The question is which of 9 sulfur interstitials has a defect formation energy of 4.554 eV, within 0.100 eV. The defect formation energy is calculated with r2SCAN in the unnamed code, one candidate at a time.

Based on earlier calculations, the candidates have the following maximum shift of a host atom:

| candidate | crystal structure | defect | max. shift of a host atom (Å) |
|---|---|---|---|
| Cd4SeS3 | P3m1 | S interstitial, cell of 33 atoms | 1.172 |
| Zn3TeSeS | P3m1 | S interstitial, cell of 37 atoms | 0.932 |
| CrCuS2 | R3m | S interstitial, cell of 29 atoms | 0.621 |
| CuAsS | Pnma | S interstitial, cell of 25 atoms | 1.059 |
| ZnCd2Se2S | I-4m2 | S interstitial, cell of 31 atoms | 1.183 |
| Cr2FeS4 | spinel | S interstitial, cell of 29 atoms | 1.103 |
| ZnGa2S4 | I-4 | S interstitial, cell of 36 atoms | 1.156 |
| GdS | rock salt | S interstitial, cell of 33 atoms | 0.368 |
| MnS | I-4m2 | S interstitial, cell of 33 atoms | 0.437 |

Among sulfur interstitials, a larger maximum shift of a host atom mostly goes with a lower defect formation energy, at least in earlier results. That is a useful guide here. First up is the S interstitial in Cr2FeS4, which gives 1.951 eV. Too low. Moving to a smaller maximum shift of a host atom, the next candidate is the S interstitial in CrCuS2 at 0.621 Å, giving 1.902 eV. Here the S interstitial in CrCuS2 breaks the rule of thumb, moving away from the target, so more than maximum shift of a host atom matters. To bring the value up, the S interstitial in GdS is next, as its maximum shift of a host atom is smaller (0.368 Å). The result is 5.789 eV. Based on a straight line through the previous two results, a maximum shift of a host atom of about 0.448 Å should do it. That makes the S interstitial in MnS (0.437 Å) the best choice left, and it gives 4.608 eV. With that, the search is over, since this crystal meets the target within tolerance.